Finding the biaxial strain in the (001) plane that gives AlGa3As2N2 (Cmm2) a target mean nearest-neighbour distance

At what biaxial strain in the (001) plane does the mean nearest-neighbour distance of AlGa3As2N2 (Cmm2) reach 2.108 Å, within 0.001 Å? We answer this with PBE+D3 calculations in CP2K 2026.2. The settings open to us are limited to -2, -1, 0, +1 and +2 %.

The run at +1 % comes out at 2.123 Å. So far the result is too high, and stretching a crystal usually moves its atoms apart. That points to 0 %, which gives 2.116 Å.

The last two points, joined by a straight line, meet the target at about -1.1 %. We used -1 %, the nearest setting, which gives 2.108 Å. That meets the tolerance, and the search finishes after three runs.

Every run mentioned above appears in the table that follows, listed in order of calculation.

\begin{tabular}{lr}
\hline
strain (\%) & mean nearest-neighbour distance (Å) \\
\hline
1 & 2.123 \\
0 & 2.116 \\
-1 & 2.108 \\
\hline
\end{tabular}